Calculations with PBE, carried out in SIESTA 5.4.2, are used to find the thickness of a film with (110) faces that brings the ionisation energy of InP (zinc blende) to 5.052 eV, within 0.005 eV. The crystal structures had been relaxed with PBEsol before these calculations. Of all possible settings, only 4.2, 8.3, 12.5 and 16.6 Å are covered by calculations.

The search begins at 8.3 Å, with a result of 5.095 eV.

Since one run cannot show the direction, a second is made at 4.2 Å after this high value. It returns 5.231 eV.

The last step went the wrong way, so the next run is on the other side, at 12.5 Å. It gives 5.052 eV.

That result meets the target of 5.052 eV within the tolerance, so no further runs are needed.